Which of 10 crystals that contain nitrogen has a minimum direct gap of 4.5 eV, within 0.1 eV? We compute the minimum direct gap one candidate at a time with PBE0@PBE in GPAW 26.7.0. Structures were relaxed beforehand with PBE.

Known values of the mean atomic mass for the candidates:

| candidate | structure | mean atomic mass (u) |
|---|---|---|
| GaN | zinc blende | 41.9 |
| HfSi4GeN8 | I-4 | 34.0 |
| TaNO | P2_1/c | 70.3 |
| AlGa3In4N8 | P-4 | 50.5 |
| ZnSiN2 | R-3m | 30.4 |
| Al2GaN3 | Cm | 27.6 |
| ZnGeN2 | Pna2_1 | 41.5 |
| Si5GeN8 | Pm | 23.2 |
| Y2GaInN4 | P-42m | 52.3 |
| LuTaN2F2 | P-4m2 | 70.3 |

Earlier results for crystals that contain nitrogen show that those with a higher mean atomic mass mostly have a smaller minimum direct gap, which guides the choice.

We start with AlGa3In4N8, which gives 2.0 eV. Too low. Next is Si5GeN8, with the lower mean atomic mass of 23.2 u, giving 6.3 eV. A linear estimate from the last two results points to a mean atomic mass near 34.6 u, so we take HfSi4GeN8 (34.0 u), the nearest remaining, and get 4.5 eV. That is within tolerance. This crystal is the one looked for, and the search ends.